Calculations with PET-OMAD-S in UPET are used to find which of 10 crystals of the ReO3 type has an elastic constant C11 of 239 GPa, within 20 GPa. They are made for one candidate at a time. We begin from the volume per atom of the candidates, available from earlier calculations and listed below.

```
candidate,volume per atom (Å³)
YF3,20.3
ReO3,13.2
AlF3,11.8
WSe3,29.1
WO3,13.8
MoO3,13.6
WS3,25.0
BiF3,23.1
ScF3,16.3
OsO3,13.0
```

In earlier results for crystals of the ReO3 type, the crystals whose volume per atom is larger mostly have an elastic constant C11 that is lower. This trend guides the choice.

The first candidate is WSe3, whose elastic constant C11 comes out as 187 GPa. This is too low, so the next candidate should have a smaller volume per atom: WS3, with a volume per atom of 25.0 Å³. It gives 230 GPa. This crystal satisfies the search, which ends here after two runs.